Task: among 11 crystals of four elements, find one with a maximum zone-centre phonon frequency without LO shift of 212.70 cm⁻¹, within 20.00 cm⁻¹. Method: PBEsol. Program: GPAW. One candidate per run. The volume per atom of every candidate is known from earlier calculations:

| candidate | structure | volume per atom (Å³) |
|---|---|---|
| YAgSO | Pmm2 | 17.85 |
| MgZnHgTe3 | P3m1 | 31.80 |
| MgCdHgSe3 | P3m1 | 27.71 |
| MgCdHgTe3 | P3m1 | 33.89 |
| Cs2SnPbCl6 | P4/mmm | 34.38 |
| K2NaAlF6 | Fm-3m | 13.44 |
| ZnCdNCl | R3m | 17.81 |
| GePbSeS | R3m | 23.54 |
| Mg2ZnCdO4 | P4/mmm | 10.61 |
| Ca2ZrHfO6 | Fm-3m | 13.65 |
| NaLaTi2O6 | I-42m | 11.42 |

Earlier results for crystals of four elements show a trend. Those with a larger volume per atom mostly have a lower maximum zone-centre phonon frequency without LO shift. This guides the choice of candidates. Run 1 is for Mg2ZnCdO4. It gives 550.73 cm⁻¹. The result is too high. Next is a crystal with a larger volume per atom: GePbSeS, with 23.54 Å³. It gives 200.34 cm⁻¹. The run for GePbSeS gives 200.34 cm⁻¹. The target is met. Total: two runs.